The aim is to find the share of In replaced by Al giving ScInN2 (Cm) a lattice parameter c of 5.64 Å, accurate to 0.02 Å. Each run is an r2SCAN calculation in VASP. Any answer must be taken from the settings that can actually be run, which are 0, 33.3, 66.7 and 100 %.

Starting at 66.7 %, the result is 5.47 Å. The value is too low, but one run alone does not tell us which way to move. A second run at 33.3 % gives 5.52 Å. That was a move in the right direction, though not far enough, so we go on to 0 %, which gives 5.63 Å. That is close enough to the target of 5.64 Å, and the search stops after three runs.